For CuO (rock salt) I look for the pressure at which the lattice parameter a comes to 4.0818 Å, within 0.0050 Å, using PBEsol calculations in Quantum ESPRESSO. My calculations are limited to the following settings: 0, 4, 8, 12 and 16 GPa.

To start, I take 0 GPa and get 4.1753 Å. I have a value that is too high. Because pressure usually shortens the lattice parameters, the next setting to try is 8 GPa, and it yields 4.1258 Å.

A straight line through the last two runs reaches the target at about 15.1 GPa. The nearest setting available is 16 GPa, which gives 4.0849 Å. That is within the tolerance, so I stop here.

All the runs I went through are set out below in the order in which they were done.

```
pressure (GPa)   a (Å)
0               4.1753
8               4.1258
16              4.0849
```